# Searching among films that contain tellurium for a crystal with a chosen ionisation energy

Which of 12 films that contain tellurium has an ionisation energy of 5.69 eV, to within 0.04 eV? The ionisation energy is calculated for one candidate after another with PBE in the unnamed code.

From earlier calculations, mean nearest-neighbour distance is already known for each candidate:

```
candidate           crystal structure                   film  mean nearest-neighbour distance (Å)
HgTe(10-10)                    P3_221                  5.5 Å                                2.893
Cd2TeSe(11-20)                   P3m1                  4.5 Å                                2.650
Cd2HgTe2Se(010)                  Imm2                  4.6 Å                                2.710
HgZnTe2(11-20)                    R3m                  4.5 Å                                2.654
InMo3Te3(0001)                 P6_3/m                  9.2 Å                                2.780
Sn4PbTe4Se(100)                  I4mm                  9.0 Å                                2.965
CdPbTe2(10-10)                   R-3m                  7.8 Å                                2.917
CaTiTeO2(11-20)                  P3m1                  3.7 Å                                2.085
SnPb4Te2S3(010)                  I4mm                  6.2 Å                                2.812
Zn2Cd2Te3Se(11-20)                R3m                  8.9 Å                                2.638
Mg2TeS(10-10)                       –  7 Å, S at the surface                                2.762
Pb6Te2SeS3(110)                  P2/m                 11.5 Å                                2.870
```

Guiding the choice is a rule from earlier results for films that contain tellurium: as mean nearest-neighbour distance rises, ionisation energy mostly falls.

The first candidate is Mg2TeS(10-10), with an ionisation energy of 5.42 eV.

Too low. Next is Cd2TeSe(11-20), whose mean nearest-neighbour distance of 2.650 Å is smaller, with a result of 5.71 eV.

With this result the crystal that was looked for has been found.